At which thickness of a film with (010) faces does Ag2SO4 (Fddd) reach a minimum direct gap of 1.45 eV, within 0.01 eV? We settle this with PBEsol calculations done in GPAW 26.7.0. Only the settings 5.7, 8.5, 11.3 and 14.2 Å are available for runs.

At 14.2 Å, the starting point, the result is 1.41 eV.

The first run already used the setting at the end of the range, and its value came out too low. Only settings on one side remain, so the next run used 8.5 Å, which gave 1.45 eV. That meets the target of 1.45 eV within the tolerance, which ends the search after two runs.